At which biaxial strain in the (001) plane does the mean nearest-neighbour distance of CdHgTeS (Pmm2) reach 2.6142 Å, within 0.0010 Å? We answer this with Stillinger-Weber calculations in LAMMPS 22 Jul 2025. Only -1, 0, +1 and +2 % are available as settings for the runs.

Starting at +1 %, we obtain 2.6229 Å. So far the result is too high. We know that stretching a crystal usually moves its atoms apart, so the next run uses -1 % and gives 2.6056 Å. A straight line through the last two runs reaches the target at about 0.0 %. The nearest available setting is 0 %, which gives 2.6141 Å. That is within the tolerance, so no further runs are needed.